The search seeks, among 13 crystals that contain niobium, one with a formation energy of -0.575 eV/atom to within 0.060 eV/atom, calculating each candidate in turn with PET-OMat-S in UPET. Earlier calculations give the following mean nearest-neighbour distances for the candidates.

| candidate | structure | mean nearest-neighbour distance (Å) |
|---|---|---|
| Ta2Nb2C3 | I4/mmm | 2.18 |
| NbCoAg | Imma | 2.61 |
| NbSi4C5 | R3m | 1.92 |
| NbNi3 | I4/mmm | 2.57 |
| Ti5Nb2N7 | C2/m | 2.12 |
| Nb2NiSe6 | P4_2/mnm | 2.44 |
| Hf2Ti2NbN5 | I4mm | 2.18 |
| TiNbSi4 | F222 | 2.55 |
| Nb4Zn2Al6AgSi3 | Pmm2 | 2.66 |
| TiNbCoRu | P4mm | 2.63 |
| Nb3Co12W | P4/mmm | 2.54 |
| TiNb3Al2Cu6 | P-3m1 | 2.63 |
| Nb3VN4 | Pmm2 | 2.17 |

Earlier results for crystals that contain niobium show that those with a larger mean nearest-neighbour distance mostly have a higher formation energy, which guides the choice of candidates.

For Nb2NiSe6, the first candidate, the formation energy comes out as -0.464 eV/atom. The value is too high. Ta2Nb2C3 is calculated next, because its mean nearest-neighbour distance of 2.18 Å is smaller. The result is -0.614 eV/atom. This crystal meets the criterion, and the search concludes after two runs.